At which number of layers does the effective electron mass of CdCl2 (R-3m) reach 0.378 mₑ, within 0.005 mₑ? Calculations with r2SCAN+D3(BJ) in VASP 6.6.1 answer this. Each run must use one of the following settings: 1, 2, 3 and 5 layers.

The search starts at 2 layers with a result of 0.416 mₑ.
The result lies above the target, and a single run gives no direction. The run at 5 layers gives 0.381 mₑ.
The tolerance is met, which completes the search after two runs.